Target: a volume per atom of 11.03 Å³ for LaAlO3 (cubic perovskite), with a tolerance of 0.01 Å³. We vary the strain along [111] under uniaxial stress and calculate each case with r2SCAN in GPAW 26.7.0. Any run has to use one of -1.6, -0.8, 0, +0.8 and +1.6 %. Settings in between are not available.

The first calculation is at 0 %, and it gives 10.92 Å³. The value so far is too low. Since stretching a crystal usually gives it more volume, the next setting to try is +0.8 %, and it gives 10.98 Å³.

A straight line through the last two runs reaches the target at about +1.47 %. The nearest available setting is +1.6 %, and it gives 11.03 Å³. This is close enough to 11.03 Å³, within the tolerance. The search ends after three runs.

Here are all of those runs together, in the order we ran them.

```
strain (%)  volume per atom (Å³)
0                          10.92
0.8                        10.98
1.6                        11.03
```